# Strain along [100] under uniaxial stress required for a given volume per atom of Pd4SiGe3 (I4mm)

This memo describes a search for the strain along [100] under uniaxial stress at which Pd4SiGe3 (I4mm) has a volume per atom of 15.370 Å³, with a tolerance of 0.009 Å³. The calculations use MACE-MPA-0 in MACE. Only the following settings can be evaluated: -2.4, -1.6, -0.8 and 0 %.

The starting point is 0 %. The result there is 15.497 Å³. With the result too high, the next setting is chosen on the side indicated by physics: stretching a crystal usually gives it more volume. The run at -1.6 % returns 15.372 Å³. The result agrees with the target of 15.370 Å³ within the tolerance, so no further runs are needed.